The band gap of Mg2CdO3 (Immm) is to be brought to 1.53 eV, within 0.02 eV, by choice of the biaxial strain in the (001) plane. Runs at several settings are calculated with optB88-vdW in SIESTA. Runs may be carried out at -3, -1.5, 0, +1.5 and +3 %, and at no other settings.

A starting run at 0 % yields 1.69 eV. The result is too high, and the direction cannot be told from a single run. At −3 %, 1.84 eV is then found. The linear estimate from the last two runs is about +3.2 %. At +3 %, the closest setting available, 1.52 eV is obtained. Since the tolerance is satisfied, the search stops at this point, after three runs.